## Finding the biaxial strain in the (0001) plane that gives WTeSe (P-6m2) its target density

This memo tracks a search: for WTeSe (P-6m2), what biaxial strain in the (0001) plane brings the density to 9.025 g/cm³ within 0.020 g/cm³? Each run uses rev-vdW-DF2 in VASP 6.6.1. For this study, runs are limited to 0, +1, +2 and +3 %, with nothing in between.

The first run, at 0 %, gives 9.426 g/cm³.

So far the result is too high. We know that stretching a crystal usually lowers its density, so that points to +1 % as the next setting. It gives 9.283 g/cm³.

A linear estimate from the last two points puts the target near +2.8 %, so we run the closest setting, +3 %, and get 9.021 g/cm³.

That is inside the tolerance, so the search stops here after three runs.

For reference, here are all the runs described above, in the order they were made:

```
strain (%),density (g/cm³)
0,9.426
1,9.283
3,9.021
```